## The density of YSc2In2N5 (R3m) as a function of biaxial strain in the (0001) plane

The aim is to find the biaxial strain in the (0001) plane that brings the density of YSc2In2N5 (R3m) to 6.507 g/cm³, within 0.010 g/cm³. Each run is an LDA calculation in VASP. For reference, the available settings are 0, +0.8, +1.6 and +2.4 %, and no others.

The first run, at +1.6 %, gives 6.440 g/cm³. The current value is too low. From physics, stretching a crystal usually lowers its density, so the search steps to +0.8 %. This gives 6.512 g/cm³.

This lies within the tolerance, so the search ends after two runs. Between the runs made, 6.507 g/cm³ is reached at about +0.856 %, according to an interpolation.